Among 13 crystals that contain potassium, a crystal is sought whose minimum direct gap equals 2.0 eV, within 0.1 eV. Each candidate is calculated in turn with WC in ABINIT 10.8.3. The calculations start from structures previously relaxed with r2SCAN.

The table below gives the mean atomic mass of each candidate, which is available in advance.

```
candidate	mean atomic mass (u)
KN3 (R-3m)	20
K2SnCl6 (Fm-3m)	46
Rb2KInF6 (Fm-3m)	44
K2ScBO4 (F-43m)	25
KPbBr3 (cubic perovskite)	97
K2InBO4 (F-43m)	33
KPbCl3 (cubic perovskite)	71
KNbO3 (R3m)	36
KPTeH2O3 (Cm)	31
K3AuO (Pm-3m)	66
K2PtCl6 (Fm-3m)	54
K2GaBO4 (F-43m)	28
K3I2Cl (P-3m1)	68
```

Among crystals that contain potassium, a higher mean atomic mass has mostly gone with a smaller minimum direct gap in earlier results. The choice of candidate follows this.

The first candidate is KPbBr3, with a calculated minimum direct gap of 1.5 eV. Since the result falls short of the target, the next candidate is KPbCl3, with a lower mean atomic mass of 71 u. Its result is 1.9 eV. Since its value falls within the tolerance, this crystal is the one sought.